Which of 15 crystals that contain indium has an effective hole mass of 2.683 mₑ, within 0.020 mₑ? We calculate the effective hole mass for one candidate at a time with LAK in VASP 6.6.1. The band gap of every candidate is known from earlier calculations. The table lists them.

```
candidate,structure,band gap (eV)
Sc2Al2InN5,R-3m,2.0
Sc2Ga2InN5,R-3m,2.3
Al5Ga2In3As10,Pm,1.2
Al2Ga3InN6,P31m,2.8
Ga3In2As5,Imm2,0.5
Al2InP3,P3m1,2.0
InP,wurtzite,1.4
GaInP2,P-4m2,1.6
AlIn3P4,Pm,1.9
Al2In3BN6,P3m1,1.2
GaIn3N4,P3m1,0.5
AlInB2O6,R-3,4.9
Al3InAs2P2,Pm,2.2
InP2N3,Cm,1.2
In4SbP3,P-43m,0.6
```

In crystals that contain indium, a larger band gap tends to come with a larger effective hole mass. Earlier results show this, and it steers the next pick.

We start with Sc2Ga2InN5, which gives 0.747 mₑ. Since the value is too low, the next candidate has a larger band gap. That is AlInB2O6, with 4.9 eV. Its result is 2.696 mₑ. This is the crystal we looked for.